HfAl (Cmcm): steering its mean nearest-neighbour distance with the pressure

We look for the pressure that gives HfAl (Cmcm) a mean nearest-neighbour distance of 2.722 Å, within 0.006 Å, using PBE calculations in SIESTA 5.4.2. The available runs cover 0, 5, 10, 15 and 20 GPa and nothing in between.

The first run, at 0 GPa, gives 2.761 Å. So far the result is too high, and pressure usually brings the atoms closer together. That points the search toward 10 GPa, where the value becomes 2.696 Å. A linear estimate based on the last two runs lands at about 6.0 GPa, so the next run uses 5 GPa, the nearest available setting. It gives 2.726 Å. The value meets the target of 2.722 Å within the tolerance. The search is complete after three runs.